Out of 13 crystals that contain sodium, which one has a band gap of 4.45 eV, to within 0.20 eV? I calculated the candidates one by one with HSE06 in the unnamed plane-wave code. The atomic positions and cell shapes were taken from a prior PBEsol relaxation. Here is the mean atomic mass of every candidate, which is already available.

| candidate | mean atomic mass (u) |
|---|---|
| Na3LiAgBr2Cl3 (Imm2) | 45 |
| KNaAlGaTe4 (I222) | 84 |
| Na2GaCoO4 (C2/m) | 30 |
| NaScZn4P4 (P2/m) | 45 |
| NaAuSe (P6_3/mmc) | 100 |
| Na2CeYSe4 (C2/m) | 74 |
| NaLiCr2F8 (Immm) | 24 |
| NaCuSe (P4/nmm) | 55 |
| NaLaHf2O6 (P4/mmm) | 61 |
| Na4AlGaNi2F14 (C2/m) | 26 |
| NaInSe2 (R-3m) | 74 |
| NaCrS2 (R-3m) | 35 |
| Na2CO3 (C2/m) | 18 |

Earlier results show that, for crystals that contain sodium, those with a higher mean atomic mass mostly have a smaller band gap. The choice of candidates follows this. I started with Na2CO3, whose band gap comes out as 5.92 eV. This is too high. Going to a higher mean atomic mass leads to NaCrS2, at 35 u, which gives 2.46 eV. That is too low, so the next candidate should have a lower mean atomic mass: NaLiCr2F8, with 24 u. It gives 5.06 eV. From a straight line through the two most recent results, the target should sit at a mean atomic mass of about 27 u. The best match left is Na4AlGaNi2F14 at 26 u, giving 5.95 eV. With Na4AlGaNi2F14 the value went the wrong way, contrary to the expected trend. The mean atomic mass clearly does not determine everything. Since the result is too high, I moved to a crystal with a higher mean atomic mass, namely Na2GaCoO4 (30 u), which gives 4.25 eV. With this result the crystal counts as a match for 4.45 eV, and no further candidates need to be checked.